You wanted to know what biaxial strain in the (001) plane brings the density of TiTa2NbC4 (Cmmm) to 10.400 g/cm³, give or take 0.020 g/cm³. I ran PBE calculations in CP2K to find out. Bear in mind that the only settings available for runs are -1.6, -0.8, 0, +0.8 and +1.6 %.

I started at -0.8 %, which gave 10.565 g/cm³. So far the value had come out too high. As stretching a crystal usually lowers its density, the sensible next step was +0.8 %, and that run gave 10.327 g/cm³. Drawing a straight line through the last two results gives about +0.31 % for the target. The closest setting I could use was 0 %, and there the result was 10.445 g/cm³. None of the available settings gets within the tolerance. The target of 10.400 g/cm³ sits between the results for 0 % and +0.8 %, adjacent settings, and the better of them is 0 % with 10.445 g/cm³. A linear interpolation suggests the target would be reached at about +0.31 %.